To find the strain along [1-100] under uniaxial stress that brings the density of NbWTe4 (P-6m2) to 8.38 g/cm³ (within 0.01 g/cm³), a series of rev-vdW-DF2 calculations was run in VASP. Runs are available only at 0, +1.2, +2.4 and +3.6 %.

A first calculation at +2.4 % returns 8.28 g/cm³. Current result: too low. It is known that stretching a crystal usually lowers its density. That points to 0 %, which gives 8.38 g/cm³. That is within tolerance of the target, so the search stops here.